**Finding the right biaxial strain in the (0001) plane for a target minimum direct gap of ZrHf2SeS5 (P3m1)**

Using LDA in VASP, we search for the biaxial strain in the (0001) plane that gives ZrHf2SeS5 (P3m1) a minimum direct gap of 1.010 eV, within a tolerance of 0.005 eV. Before these calculations, the crystal structures were relaxed with a different method, r2SCAN+D3(BJ). Only the settings -1.5, -0.75, 0, +0.75 and +1.5 % can actually be computed here.

Our first calculation is at 0 %, and it gives 0.983 eV. That is too low, and one run cannot tell us which way to go, so we try -1.5 % next. It gives 0.929 eV. A straight line through the last two runs reaches the target at about +0.75 %. The nearest available setting is +0.75 %, and it gives 1.008 eV. This is within the tolerance, and no further runs are needed.